## Screening crystals of space group R-3 for a target mean nearest-neighbour distance

Among 14 crystals of space group R-3, one with a mean nearest-neighbour distance of 1.911 Å (tolerance 0.020 Å) is sought. The mean nearest-neighbour distance is calculated candidate by candidate using SevenNet-l3i5 in SevenNet. For each candidate, the mean atomic mass is known in advance:

```
candidate  mean atomic mass (u)
MnGeO3                    35.11
Sr2ScRuO6                 41.73
Pr2TiAlO6                 45.27
TaAg2SbO6                 61.44
HfNiO3                    57.04
CaSnBi2O6                 67.27
Sc2SnPbO6                 51.18
La2MgMoO6                 49.41
La2HgSnO6                 69.31
FeCo6                     58.49
CdSnF6                    43.14
Lu2CdSiO6                 58.64
Cr2Se3                    68.18
TiNiO3                    30.91
```

The choice is guided by earlier results for crystals of space group R-3: in these, the mean nearest-neighbour distance is mostly larger where the mean atomic mass is higher. The search starts with La2HgSnO6, which gives 2.188 Å. This is too high, so a crystal with a lower mean atomic mass is tried next: Sc2SnPbO6, whose mean atomic mass is 51.18 u. It gives 2.115 Å. Too high, so MnGeO3 is chosen next for its lower mean atomic mass of 35.11 u. Its result is 1.948 Å. A straight line through the last two results puts the target at a mean atomic mass of about 31.55 u. Of the candidates left, TiNiO3 comes nearest (30.91 u), and it gives 1.913 Å. With this result the crystal sought has been found, and the search ends.